To find the biaxial strain in the (0001) plane at which the strain normal to the plane of BaTiO3 (R3m) is -0.38 %, within 0.05 %, I ran a series of calculations with PBE in VASP. Bear in mind that the calculations can be set up at -2, -1, +1 and +2 % and at no other settings.

To begin with I tried -2 %, which gave 0.57 %. Since the value was too high and a crystal that is stretched in a plane usually gets thinner across it, the sensible next step was +1 %. It gave -0.23 %. The last two runs, joined by a straight line, point to about +1.6 %. I ran the nearest setting available, +2 %, which came out at -0.41 %. Since this lies within the tolerance, the search was complete after three runs.